**Matching a required electron affinity within films with (001) faces that contain oxygen**

Out of 11 films with (001) faces that contain oxygen, I want one whose electron affinity comes to 6.787 eV within 0.200 eV. The calculations use PBEsol in GPAW 26.7.0, and I do them for one candidate at a time. The table below lists the band gap of each candidate from earlier calculations.

```
candidate       crystal structure                   film  band gap (eV)
SnO2(001)                    Pa-3                 10.2 Å           0.73
HfGeO4(001)                  P2/c                  9.9 Å           2.61
MgHf2O5(001)                 Cmcm                 10.4 Å           3.65
In2O3(001)                   C2/c                 10.6 Å           1.38
LaLuO3(001)                  Pnma                  8.7 Å           3.25
ZnSiO3(001)                  C2/m                 22.1 Å           2.65
Sb2O3(001)                   Pccn                  8.1 Å           2.10
GeSnO4(001)                P2_1/c                  9.8 Å           0.86
BiAsO4(001)                I4_1/a                  8.7 Å           2.65
BaLaYHfO6(001)                  –  9 Å, Y at the surface           3.33
TiMoN2O2(001)                C2/m                  6.3 Å           1.34
```

Earlier results for films with (001) faces that contain oxygen show that those with a larger band gap mostly have a smaller electron affinity. This relation guides the choice among the candidates.

For LaLuO3(001), the first candidate, I get 1.937 eV.

Since the result is below the target, I picked a crystal with a smaller band gap: SnO2(001), at 0.73 eV. It gives 6.679 eV.

This crystal meets the criterion, so I stopped after two runs.